Runs with PBE in PySCF determine at which share of Se replaced by S the band gap of MoSe2 (single layer) comes to 1.499 eV, within 0.009 eV. Results can be obtained for 0, 16.7, 50, 83.3 and 100 %, but not for intermediate or other settings.

We start at 50 % and obtain 1.552 eV. Too high, and the direction is not yet known. A probe at 0 % gives 1.462 eV. A straight line through the two latest results meets the target near 21 %, so 16.7 % is run next. It gives 1.501 eV. The result meets the target of 1.499 eV within tolerance, so the search stops here, after three runs.